A crystal with the wanted band gap, picked from crystals that contain sodium

This search goes through 11 crystals that contain sodium looking for a band gap of 7.1 eV (tolerance 0.3 eV). Each candidate is calculated on its own, using r2SCAN+rVV10 in the unnamed code. Known mean atomic mass values for the candidates:

```
candidate             structure  mean atomic mass (u)
K3NaTeSeO8                 P3m1                 33.92
KNaLi6Pb2O8                  P1                 35.90
NaAuSe                   P4/nmm                 99.64
Na9Sn4                     Cmcm                 52.44
NaY2CuS4                   Cmcm                 49.07
NaMgF3                     Cmcm                 20.86
NaMgF3         cubic perovskite                 20.86
Na2GaCoO4                  C2/m                 29.83
Na3LiAgBr2Cl3              Imm2                 44.99
NaF                   rock salt                 20.99
NaLi3F4                   Pm-3m                 14.98
```

For crystals that contain sodium, past results show mean atomic mass and band gap mostly moving in opposite directions: a higher mean atomic mass, a smaller band gap. That steers the search.

We started with Na3LiAgBr2Cl3. Its band gap comes out at 3.4 eV.

Too low, so we chose NaMgF3 (Cmcm), with a lower mean atomic mass of 20.86 u. It gives 7.9 eV.

Going by a linear estimate, the target sits at a mean atomic mass of about 25.15 u. We ran NaF (20.99 u), the closest left, and got 7.3 eV.

So this crystal is the one the search was after. Done after three runs.